The question is which of 11 crystals that contain selenium has a maximum zone-centre phonon frequency without LO shift of 291 cm⁻¹, within 8 cm⁻¹. The maximum zone-centre phonon frequency without LO shift is calculated for one candidate at a time with PET-OMat-S+D3(BJ) in UPET.

From earlier calculations, the volumes per atom of the candidates are as follows.

```
candidate    structure  volume per atom (Å³)
Mg3HgSe4            Pm                26.735
NaInSe2           R-3m                23.645
Cu2WSe2S2           P2                21.761
ZrHfSeS3            Cm                22.450
In3Se2S             Cm                28.284
In4Se3S             Cm                28.513
BiAsTe2Se          R3m                28.576
Mo4Te4Se3S        P3m1                21.588
Mg4Te2SeS        P-42m                28.165
ScSb3Te2Se4        R3m                27.422
MgGaSe2I          P2/m                27.081
```

Guiding the choice is a trend seen in earlier results for crystals that contain selenium, where a larger volume per atom mostly goes with a lower maximum zone-centre phonon frequency without LO shift.

1. For Cu2WSe2S2, the first candidate, the maximum zone-centre phonon frequency without LO shift comes out as 440 cm⁻¹.
2. This is too high, so a crystal with a larger volume per atom is next: ScSb3Te2Se4, with 27.422 Å³. It gives 255 cm⁻¹.
3. According to a straight line through the last two points, a volume per atom of about 26.320 Å³ should meet the target. The closest remaining choice, Mg3HgSe4 at 26.735 Å³, gives 305 cm⁻¹.
4. Drawing a straight line through the two latest results gives a volume per atom of about 26.927 Å³. Among the remaining crystals, MgGaSe2I (27.081 Å³) is nearest, with a result of 294 cm⁻¹.

Here the search stops, since this crystal meets the target within the tolerance.